Setting the pressure to hit a target band gap for HfSnO4 (P-4m2)

To find the pressure that gives HfSnO4 (P-4m2) a band gap of 2.051 eV (within 0.010 eV), I ran PySCF with PBEsol at several settings. The structures were relaxed first, with r2SCAN. These calculations used them as they were. The calculations can only be done at 0, 3, 6, 9 and 12 GPa, so those are the values to pick from.

First I tried 12 GPa. The result was 2.146 eV. The value from the first run was too high, and that run already used an extreme setting. So the search can only go one way. 9 GPa comes next and gives 2.101 eV.

A straight line through the two latest results hits the target near 5.7 GPa. The nearest setting is 6 GPa, and there the result was 2.050 eV. This lies within the tolerance of the target. The search took three runs.